I sought the biaxial strain in the (001) plane at which the minimum direct gap of Si3GeO8 (C2) comes to 4.777 eV with a tolerance of 0.006 eV, running LDA calculations in Quantum ESPRESSO at several settings. The atomic positions and cell shapes are those obtained by an earlier relaxation with r2SCAN. Calculations are available only at the following settings: -2.4, -1.2, 0, +1.2 and +2.4 %.

The first run, at 0 %, gives 4.750 eV. Being below the target, this result calls for a second run to establish the direction. At +2.4 % I obtain 4.681 eV.

The straight line through the previous two results meets the target near -0.9 %. I chose -1.2 % as the closest setting and obtained 4.773 eV. That is close enough to 4.777 eV, and the search is complete.

I summarise the runs of this section in the table below, keeping the order in which they were done.

```
strain (%)	minimum direct gap (eV)
0	4.750
2.4	4.681
-1.2	4.773
```